I look among 9 crystals that contain niobium for one with a mean nearest-neighbour distance of 2.839 Å, to within 0.030 Å. Each candidate is calculated in turn with PBEsol in the unnamed plane-wave code. The candidates with their known mean atomic mass:

| candidate | mean atomic mass (u) |
|---|---|
| NbRuSi (half-Heusler) | 74.02 |
| NbMnC (Pnc2) | 53.29 |
| Ta2Nb (CdI2 type) | 151.60 |
| TiNb3N4 (Imm2) | 47.83 |
| NbVO4 (Pmn2_1) | 34.64 |
| Hf2Ti2NbC2N3 (Imm2) | 61.17 |
| Nb2Al3Ir (P6_3/mmc) | 76.50 |
| Nb2Si3C5 (Imm2) | 33.01 |
| Ta3NbO10 (Pm) | 56.84 |

Among crystals that contain niobium, a higher mean atomic mass has mostly gone with a larger mean nearest-neighbour distance in earlier results, so I let the mean atomic mass guide my choice.

1. I begin with Ta3NbO10 and get 1.893 Å.
2. Too low, so next a crystal with a higher mean atomic mass: Ta2Nb, at 151.60 u. It gives 2.822 Å.

This is the crystal I was looking for, and the search ends after two runs.